Calculations with LDA in Quantum ESPRESSO are used to find the thickness of a film with (11-20) faces at which the electron affinity of GaAlN2 (P3m1) is 3.655 eV, within 0.020 eV. The available runs are restricted to 4.7, 6.2, 7.8 and 9.4 Å, and no intermediate settings can be computed.

Starting at 6.2 Å, the calculation returns 3.785 eV. The value exceeds the target. Since one run does not indicate the direction of change, a second calculation is made at 7.8 Å. It gives 3.735 eV. The value moved towards the target but not far enough. Continuing in the same direction, the run at 9.4 Å gives 3.656 eV. The result is within the tolerance, so the search is complete after three runs.